For HfTi3CN3 (R3m), I searched for the biaxial strain in the (0001) plane that sets its mean nearest-neighbour distance to 2.1820 Å, within 0.0020 Å, using PBEsol in the unnamed plane-wave code. I could only run the calculations at 0, +1.5, +3 and +4.5 %, so the answer has to come from those settings.

My first run, at +3 %, gives 2.1696 Å.

So far the value was too low. It is well established that stretching a crystal usually moves its atoms apart, so the next setting to try was +4.5 %, and it gave 2.1815 Å. Since this is within the tolerance, there was no need for another run.